This section describes a search among 11 crystals of three elements for a minimum direct gap of 6.824 eV (tolerance 0.200 eV). Candidates were calculated sequentially with GLLB-SC in GPAW. Prior to these calculations, the geometries were optimised with PBE.

The following table gives the known mean atomic mass for every candidate.

```
candidate	structure	mean atomic mass (u)
HfTiO4	Pc	48.39
CsHgF3	cubic perovskite	78.10
Mg3Cd5Te8	Amm2	103.49
NbAlFe2	Heusler	57.89
SnPbO3	P4mm	74.78
FeTeSe	Pmn2_1	87.47
HfTiO4	P-4m2	48.39
NaHO	Cmcm	13.33
ZrGeO4	I4_1/a	37.98
MgSiN2	Pna2_1	20.10
GeSnO3	Amm2	47.87
```

The choice of the next candidate draws on earlier results for crystals of three elements, in which a higher mean atomic mass was mostly accompanied by a smaller minimum direct gap. For HfTiO4 (P-4m2), taken first, the result is 4.366 eV. As the result falls short of the target, we turned to MgSiN2, whose mean atomic mass is lower (20.10 u). The calculated value is 6.844 eV. This crystal is therefore the one sought, and the search ends here.